For Si3C5 (single layer), the question is which biaxial strain in its plane gives a minimum direct gap of 1.23 eV, within 0.02 eV. Calculations with PBE, run in GPAW 26.7.0, are used to answer it. Keep in mind that runs exist only for -1.6, -0.8, 0, +0.8 and +1.6 %, so the answer must be one of these settings.

We begin at 0 %, where the calculation gives 1.13 eV. Since the result is too low and a single run gives no direction, the next calculation is at +1.6 %. The result is 1.28 eV. Drawing a straight line through the last two points gives about +1.07 % for the target. The nearest setting we can use is +0.8 %. It gives 1.22 eV. This meets the target within the tolerance, and the search stops after three runs.